### Crystals of space group P-43m: search for a crystal with the required effective hole mass

The task was to find which of 8 crystals of space group P-43m has an effective hole mass of 0.212 mₑ, within 0.007 mₑ. The effective hole mass was calculated for one candidate at a time with LAK in VASP.

Previously calculated band gaps of the candidates are listed below.

```
candidate  band gap (eV)
Ge3C5              1.438
Al4Sb3As           1.225
GeC7               2.955
Sc3AlN4            2.998
Al4As3P            2.098
SnC7               1.830
GaIn3P4            1.506
SiC7               3.362
```

For crystals of space group P-43m, earlier results indicated that the effective hole mass was mostly larger where the band gap was larger. The search made use of this. The first candidate was SnC7, with an effective hole mass of 0.349 mₑ. The value was above the target. GaIn3P4 followed, with a smaller band gap of 1.506 eV, and yielded 0.225 mₑ. The last two results, joined by a straight line, indicated a band gap of roughly 1.472 eV. The next candidate was Ge3C5 (1.438 eV), giving 0.405 mₑ. With Ge3C5, the value moved away from the target even though the band gap suggested otherwise. The search continued with this in mind. With the result too high, the search moved to a smaller band gap: Al4Sb3As (1.225 eV), which gave 0.207 mₑ. The requirement was met, and no further crystals were examined.